A crystal with a chosen effective electron mass among crystals that contain lead

Target: an effective electron mass of 0.315 mₑ, within 0.020 mₑ. The candidates are 8 crystals that contain lead. Their effective electron mass is calculated one by one with rSCAN in VASP.

The band gap of every candidate is known from earlier calculations. It is listed below.

```
candidate  structure  band gap (eV)
CdPbS2          P3m1            1.4
CdPbTe2         P3m1            1.0
CaTi2PbO6     P4/mmm            2.3
BaHf2PbO6       Amm2            4.2
BaW2PbO8         I-4            4.0
CdPbSe2         P3m1            1.2
TaPb2BiO6       Amm2            1.9
CaMgPb2P4        I-4            0.8
```

Among crystals that contain lead, a larger band gap mostly goes with a larger effective electron mass. Earlier results show this. The choice of candidate follows from it. First candidate: TaPb2BiO6. The calculation gives 0.547 mₑ. That is too high. The next candidate has a smaller band gap. It is CdPbTe2, with a band gap of 1.0 eV. It gives 0.326 mₑ. The match is found. The search ends here, after two runs.